In this example we have 9 crystals of space group Pmm2 that contain silicon and want to find one whose formation energy is -0.3488 eV/atom, within 0.0300 eV/atom. The formation energy is calculated for one candidate at a time, using PBEsol in VASP 6.6.1. Before we start, it helps to look at what earlier calculations tell us. The following table gives the volume per atom for each candidate.

```
candidate   volume per atom (Å³)
NbWSiGe                    15.69
Si2Ge3Pb2C                 22.75
Si3Ge4Sn                   22.82
W3MoSi7Ge                  13.55
ZrSiSnC                    18.12
CoNiSi2                    11.09
TaSi5Ge6                   21.91
Ni7PtSi4                   11.25
NaLiCdSiO4                 10.92
```

Earlier results for crystals of space group Pmm2 that contain silicon show that those with a larger volume per atom mostly have a higher formation energy as well, and we can use this to guide our choice. To get started, we calculate Ni7PtSi4 and obtain -0.5654 eV/atom. To bring the value up toward the target, we pick a crystal with a larger volume per atom, namely W3MoSi7Ge with 13.55 Å³. It yields -0.4260 eV/atom. A linear estimate from the last two results gives a volume per atom of about 14.82 Å³. The closest remaining candidate is NbWSiGe, at 15.69 Å³. The result is -0.1718 eV/atom. At this point the search has come to an end without a match. Judging from the results so far and the rule that guided the search, the crystal we are looking for should have a volume per atom between 13.55 Å³ and 15.69 Å³. However, none of the candidates we have not yet tried falls in that range, so there is nothing left to test. The closest result we obtained was that of W3MoSi7Ge, at -0.4260 eV/atom, after three runs in total.